Our task is to find the pressure that brings the lattice parameter c of Al3In3Sb4P2 (P3m1) to 21.02 Å, within 0.01 Å. Each trial is a calculation with r2SCAN, run in VASP. The available settings are limited to 0, 0.5, 1 and 2 GPa. Other settings cannot be computed.

We start at 0 GPa. The result is 21.26 Å. Here the result is too high. Since pressure usually shortens the lattice parameters, we can tell where to look rather than guess. The next run uses 1 GPa, and it yields 21.14 Å. Drawing a straight line through the last two results, we expect the target near 2.00 GPa. We run at 2 GPa, the closest setting available, and obtain 21.03 Å. At 2 GPa we obtain 21.03 Å, and the target is met. In total the search took three runs.

All runs mentioned above are shown in the table below. Their order follows the order of the work.

| pressure (GPa) | c (Å) |
|---|---|
| 0 | 21.26 |
| 1 | 21.14 |
| 2 | 21.03 |